The task is to find the biaxial strain in the (010) plane at which the volume per atom of In3Sn (Cmmm) reaches 27.536 Å³, within 0.050 Å³. This is determined by calculations with PBE in the unnamed code. Runs are limited to -1.5, -0.75, 0, +0.75 and +1.5 %.

A first calculation at 0 % yields 27.633 Å³.

Given that the present value is too high and that stretching a crystal usually gives it more volume, the appropriate next setting is -0.75 %. It gives 27.395 Å³.

Of the available settings, -0.75 % and 0 % are neighbours whose results lie on either side of the target of 27.536 Å³, both outside the tolerance. 0 % gives the closest value, 27.633 Å³. The target would be reached at about -0.31 % on a straight line between the two results.